Finding the thickness of a film with (001) faces that gives Hf2NbN3 (Immm) a set mean nearest-neighbour distance

We want the thickness of a film with (001) faces at which the mean nearest-neighbour distance of Hf2NbN3 (Immm) reaches 2.194 Å, within 0.001 Å. PBEsol calculations in Quantum ESPRESSO 7.5 answer this. Only a fixed set of settings is available: 4.7, 9.5, 14.2 and 19 Å.

The search starts at 9.5 Å, with a result of 2.168 Å.

Too low. To find the direction we need a second point. At 19 Å the result is 2.194 Å. We are within the tolerance now, and the search stops after two runs.